## AlGaIn2O6 (Cm): band gap as a function of biaxial strain in the (010) plane

For AlGaIn2O6 (Cm), the biaxial strain in the (010) plane was sought at which the band gap equalled 1.84 eV to within 0.01 eV. The band gap was calculated with PBEsol using Quantum ESPRESSO 7.5. Only the settings -0.5, 0, +0.5 and +1 % were accessible to the calculations.

The initial setting was 0 %, for which 1.82 eV was obtained. This was lower than the target. A single result did not show in which direction to move, so the calculation was repeated at +1 %, which gave 1.72 eV. The direction of the last step was wrong. A run on the other side, at -0.5 %, gave 1.84 eV. This value satisfied the tolerance set for the target, and the search finished after three runs in total.